In this example we had 15 crystals that contain titanium and wanted to find one with a formation energy of −0.846 eV/atom, within 0.100 eV/atom. We calculated the formation energy with TPSS in VASP 6.6.1, one candidate at a time.

For each candidate, the volume per atom was available from earlier calculations, and we gathered these values into the table below.

| candidate | structure | volume per atom (Å³) |
|---|---|---|
| Ti3Ru2Os | P-3m1 | 14.5 |
| Ti3VSi4 | Pmmm | 13.8 |
| Sr2TiPbO6 | P4/mmm | 13.9 |
| Sr2HfTiO6 | P4/mmm | 13.1 |
| TiSiC2 | R3m | 11.8 |
| TiIrWMo | F-43m | 15.2 |
| MgTiO3 | R3c | 10.3 |
| YTiO3 | cubic perovskite | 11.6 |
| Ti2Cd | I4/mmm | 18.0 |
| TiMoSi | P3m1 | 15.7 |
| TiAl2Mo | Pmmm | 15.4 |
| TiTaN | P4/nmm | 12.6 |
| CeTi | R-3m | 21.4 |
| TiAl | Pmma | 15.9 |
| TiSiO4 | Imm2 | 21.5 |

From earlier results we knew that, for crystals that contain titanium, the formation energy mostly rose with the volume per atom. So when we needed a higher formation energy, we looked at candidates with a larger volume per atom.

As the first candidate we took Sr2TiPbO6. The result was −2.398 eV/atom.

Too low. We moved to a crystal with a larger volume per atom and chose Ti2Cd, at 18.0 Å³. Its result was −0.081 eV/atom.

The last two results defined a straight line, which met the target at a volume per atom of about 16.6 Å³. We chose TiAl (15.9 Å³) as the closest match and obtained −0.377 eV/atom.

The result was above the target. We therefore picked TiIrWMo, with a smaller volume per atom of 15.2 Å³, and got −0.314 eV/atom.

The calculation for TiIrWMo moved away from the target. This went against the rule of thumb, so the volume per atom did not tell the whole story. The search continued. We were above the target. Following the rule of thumb, we tried Ti3Ru2Os, whose volume per atom of 14.5 Å³ is smaller. The result was −0.761 eV/atom.

That was close enough, and we had found the crystal we were after.